This record addresses the following question: at which share of B replaced by Al does the Debye temperature of BP (zinc blende) reach 511.9 K, within 20.0 K? The answer is determined by calculations with PET-OMAD-S in UPET. Calculations are available only at the following settings: 0, 25, 50, 75 and 100 %.

The first run, at 75 %, gives 574.5 K. Being too high, the result calls for a second run. With no direction known from one run, 100 % is chosen, giving 517.8 K. The result is close enough to 511.9 K, so no further runs are needed. The search took two runs.